### Finding the thickness of a film with (100) faces that gives AlGa2As3 (Imm2) a chosen ionisation energy

Suppose we want the ionisation energy of AlGa2As3 (Imm2) to be 5.039 eV, within 0.020 eV. At which thickness of a film with (100) faces does this happen? We find out through calculations with PBE, run in CP2K 2026.2. The structures used here were not relaxed with the same method but had been relaxed beforehand with r2SCAN. Only 4, 6, 8 and 10 Å are available as settings for the runs, and any answer must be chosen from among them.

Our first calculation, at 8 Å, yields 5.085 eV. The value is above the target. Since one run does not show the direction, we try 4 Å next and get 5.407 eV. The last step went the wrong way, so the next run is at 10 Å, on the other side. It gives 5.040 eV. The result lies within the tolerance, which means the search is finished. Reaching 5.039 eV took three runs.

The following table sums up each run discussed so far, starting with the earliest.

\begin{tabular}{lr}
\hline
thickness (Å) & ionisation energy (eV) \\
\hline
8 & 5.085 \\
4 & 5.407 \\
10 & 5.040 \\
\hline
\end{tabular}